The aim is to find the biaxial strain in the (100) plane at which the mean nearest-neighbour distance of GaPt6Pb (P4/mmm) equals 2.783 Å to within 0.001 Å. Calculations were performed with PBE in SIESTA 5.4.2. The computed settings are restricted to 0, +0.5, +1 and +1.5 %.

The first run, at 0 %, gives 2.787 Å. A value that is too high at the very end of the range leaves only the settings on one side to be tried, and the search accordingly moved to +1 %, where the result was 2.779 Å. A straight line through the last two runs reaches the target at about +0.50 %. The nearest available setting is +0.5 %, which gives 2.783 Å. This value lies within the tolerance of the target, and the search stops here.